Goal: an elastic constant C11 of 101.1 GPa, within 20.0 GPa, among 12 crystals of two elements. Method: PBEsol in Quantum ESPRESSO 7.5, applied to one candidate after another. Earlier calculations give the volume per atom of each candidate. The table lists these values.

| candidate | structure | volume per atom (Å³) |
|---|---|---|
| AgF | rock salt | 14.52 |
| LiTl | CsCl type | 19.88 |
| Be2C | antifluorite | 6.67 |
| MnSi | CsCl type | 10.59 |
| NiCu3 | Cu3Au type | 11.00 |
| Ag2S | Pn-3m | 25.26 |
| AgBr | zinc blende | 28.95 |
| SnC | rock salt | 13.36 |
| ZnRh | CsCl type | 13.12 |
| ZnTe | zinc blende | 27.88 |
| Ta2C | CdI2 type | 13.60 |
| GePb | zinc blende | 31.56 |

Among crystals of two elements, a larger volume per atom mostly goes with a lower elastic constant C11. Earlier results show this. It guides which candidate to try next. The first candidate is SnC. Its elastic constant C11 comes out as 269.1 GPa. Above the target, so we move to a larger volume per atom. LiTl (19.88 Å³) yields 47.5 GPa. Below the target, so we move to a smaller volume per atom. AgF (14.52 Å³) yields 89.9 GPa. The target was 101.1 GPa. This crystal meets it, so the search stops here.